This section finds the strain along [1-100] under uniaxial stress at which the mean nearest-neighbour distance of ZnSnN2 (P-6m2) comes to 2.0933 Å, within 0.0010 Å, using calculations with PBEsol in VASP. Calculations are available only at -1, 0, +1 and +2 %.

The first run, at 0 %, gives 2.0960 Å. The value found up to this point is too high. Stretching a crystal usually moves its atoms apart, so the search moves to -1 %, where the result is 2.0893 Å. Since -1 % and 0 % are neighbouring settings whose results bracket the target of 2.0933 Å, and neither is within the tolerance, no setting fits. The best available is 0 %, giving 2.0960 Å. Joining the two results by a straight line suggests about -0.4 %.